This section determines the strain along [001] under uniaxial stress at which Pd3IrSi4 (Pm) has a volume per atom of 14.756 Å³, to within 0.004 Å³, using MACE-MPA-0 calculations in MACE. I could run the calculations only at the following settings: -1.5, 0, +1.5 and +3 %.

I began at 0 %, which gave 14.729 Å³.

It is known that stretching a crystal usually gives it more volume. Because the current value was too low, this pointed to +1.5 % as the next setting, and the run there gave 14.755 Å³.

Since this value lies within the tolerance, no further runs were needed, and the search took two runs in total.